**Density of NbAlO4 (P2_1/c) as a function of pressure**

For NbAlO4 (P2_1/c), the pressure is varied until the density reaches 5.47 g/cm³, within 0.01 g/cm³. Each value comes from PW91 in VASP. The calculations can be run at 0, 3, 6 and 9 GPa and at no other settings.

A first run at 0 GPa yields 5.29 g/cm³. The value so far is too low. Since pressure raises the density, the next setting is 6 GPa, which gives 5.42 g/cm³. A straight line through the last two runs reaches the target at about 8.3 GPa. The nearest available setting is 9 GPa, which gives 5.48 g/cm³. This is within the tolerance, so the search ends.